We searched 9 crystals that contain carbon for a density of states near the Fermi level of 1.0 states/eV per atom within 0.1 states/eV per atom, running PBE+D2 in Quantum ESPRESSO on one candidate at a time. All structures had first been relaxed with PBEsol.

The mean atomic mass was already known for each candidate and is listed below.

```
candidate          mean atomic mass (u)
GaFe3C (Pm-3m)                       50
Cd2Sn2C3 (R3m)                       71
AlFe3C (Pm-3m)                       41
CrMoC2 (P-3m1)                       43
Cr4AlSnC2 (P-6m2)                    47
Ti2Mo2CN3 (Imm2)                     43
ZnFe3C (Pm-3m)                       49
Ge7C (P-43m)                         65
Ag2Sn2C3 (R3m)                       70
```

Earlier results for crystals that contain carbon showed that those with a higher mean atomic mass mostly had a lower density of states near the Fermi level, and this guided the choice.

First, Ti2Mo2CN3 was calculated and gave 0.4 states/eV per atom. The result was below the target, so AlFe3C came next, at a lower mean atomic mass of 41 u. It gave 0.9 states/eV per atom. This was the crystal the search had been looking for, found after two runs.